**SrCaAl4Si4 (P2/m): biaxial strain in the (001) plane required for a specified density**

Target: a density of 2.703 g/cm³ for SrCaAl4Si4 (P2/m), within 0.006 g/cm³. Setting varied: biaxial strain in the (001) plane. Each run is calculated with PBE in Quantum ESPRESSO. Calculations can be performed at -3, -2, -1 and 0 % only.

Starting at 0 %, the run returns 2.628 g/cm³. The current value is too low. Since stretching a crystal usually lowers its density, the next run uses -1 %, which gives 2.666 g/cm³.

From the last two runs, a linear estimate places the target at about -2.0 %. At -2 %, the nearest setting available, the result is 2.705 g/cm³. That lies within the tolerance, which ends the search.